Finding the share of P replaced by Mo that gives CuPN2 (I-42d) a chosen distance to the site's neighbours

The question is which share of P replaced by Mo gives CuPN2 (I-42d) a distance to the site's neighbours of 1.937 Å, with a tolerance of 0.001 Å. Runs with r2SCAN in the unnamed code settle it. We can run the calculation only at 0, 6.25, 10 and 25 %.

At 10 %, the starting point, the calculation yields 1.934 Å.

We are below the target but cannot yet tell which way to move, so we calculate at 6.25 % as well. This gives 1.919 Å.

The previous step moves away from the target. We therefore run at 25 %, on the opposite side, and obtain 1.937 Å.

The value falls within the tolerance, which concludes the search.